**Finding the pressure at which Ag (fcc) reaches a wanted Fermi velocity**

Question: for which pressure is the Fermi velocity of Ag (fcc) equal to 14.885 ×10⁵ m/s, within 0.010 ×10⁵ m/s? I settle it with calculations at the r2SCAN level in the unnamed plane-wave code. Runs are only possible at 0, 1.5, 3 and 4.5 GPa.

At 0 GPa I obtain 14.685 ×10⁵ m/s. Starting from the extreme setting gave a value that is too low, so I move inward to 1.5 GPa. The result is 14.754 ×10⁵ m/s. From the last two points, a straight line gives roughly 4.3 GPa. The closest setting I can use is 4.5 GPa, and it gives 14.885 ×10⁵ m/s. That is within tolerance: 4.5 GPa gives 14.885 ×10⁵ m/s. I made three runs to get here.